We look for the share of Zn replaced by Mg that brings the bulk modulus of ZnSiN2 (R3m) to 180.8 GPa, allowing a deviation of 1.0 GPa. The runs are PBE+D3(BJ) calculations carried out in the unnamed code. Here the available settings are 0, 33.3, 66.7 and 100 %, and results exist for no others.

At 66.7 %, the first run gives a value of 164.6 GPa. The result falls short of the target, and one run cannot tell us which way to go. A second run at 33.3 % gives 171.6 GPa. This moved towards the target but fell short, so we go further, to 0 %, and obtain 180.4 GPa. With this result inside the tolerance, the search is finished.